The question here is at which share of B replaced by In the lattice parameter a of BAs (zinc blende) reaches 5.130 Å, within 0.070 Å. It is answered with PBEsol calculations in GPAW. For this question the available runs cover 0, 25, 75 and 100 % only.

Starting at 75 %, the calculation gives 5.749 Å. This is too high, and since a single run does not show which way to go, a second one is made at 25 %, giving 5.133 Å. The value is close enough to the target of 5.130 Å, which ends the search after two runs.